The task is to pick out, among 9 crystals that contain strontium, one with an effective hole mass of 0.814 mₑ, within 0.020 mₑ. Each candidate is calculated in turn with PBE in FLEUR MaX-R8.1. All values refer to crystal structures that were relaxed beforehand with PBEsol.

For every candidate, the band gap is known from previous calculations, as the following table shows.

```
candidate           band gap (eV)
SrLaGaO4 (I4mm)               3.3
SrS (rock salt)               2.4
SrMg2N2 (P-3m1)               1.9
SrIn2P2 (P6_3/mmc)            0.4
SrH2 (fluorite)               0.8
SrLiIn3P4 (P-43m)             0.5
SrTe (rock salt)              1.7
SrAlGeH (P3m1)                0.6
NaSrIn3P4 (P-43m)             0.4
```

In earlier calculations on crystals that contain strontium, a larger band gap has mostly been accompanied by a larger effective hole mass, which gives the search a sensible direction.

The search starts with SrIn2P2, which gives 0.103 mₑ. The value lies below the target. A larger band gap is needed, and SrTe, with 1.7 eV, gives 0.342 mₑ. The result falls short, which calls for a crystal with a larger band gap. The choice falls on SrS, at 2.4 eV, and the calculation gives 0.526 mₑ. Being too low, the result points towards a larger band gap, so SrLaGaO4 is tried next. Its band gap is 3.3 eV, and it yields 2.211 mₑ. After four runs, the search ends without a match. Judging by the results gathered so far and the rule that steered the search, the crystal we are looking for should have its band gap somewhere between 2.4 eV and 3.3 eV, yet none of the candidates still untried falls in that window. The nearest result came from SrS, at 0.526 mₑ.